A search over biaxial strain in the (0001) plane for the wanted mean nearest-neighbour distance of HfSiC2 (P3m1)

Here is the question. At which biaxial strain in the (0001) plane does the mean nearest-neighbour distance of HfSiC2 (P3m1) reach 1.965 Å, within 0.001 Å? We answer it with revPBE calculations in GPAW 26.7.0. Nothing between the listed points is computed. The available settings are -1.6, -0.8, 0, +0.8 and +1.6 %.

At 0 %, the first run gives 1.971 Å. The value came out too high. What we know is that stretching a crystal usually moves its atoms apart. So -1.6 % is the sensible next step. It gives 1.965 Å. The target of 1.965 Å is met. The setting is -1.6 %, with 1.965 Å.